**Adjusting strain along [1-100] under uniaxial stress to reach a set density for WMo2N3 (P-3m1)**

Calculations with PBEsol in VASP are used to find the strain along [1-100] under uniaxial stress at which the density of WMo2N3 (P-3m1) equals 11.917 g/cm³ to within 0.009 g/cm³. Runs can only be made at the following settings: -3, -2, -1 and 0 %.

The initial calculation is made at 0 % and returns 11.731 g/cm³. Status: the value is too low. It is known that stretching a crystal usually lowers its density. Setting -2 % lies on the side this indicates, and its result is 11.852 g/cm³.

A straight line through the two latest points meets the target near -3.1 %, so -3 % is chosen. Result: 11.914 g/cm³. That meets the target of 11.917 g/cm³ within the set tolerance, so no further runs are needed.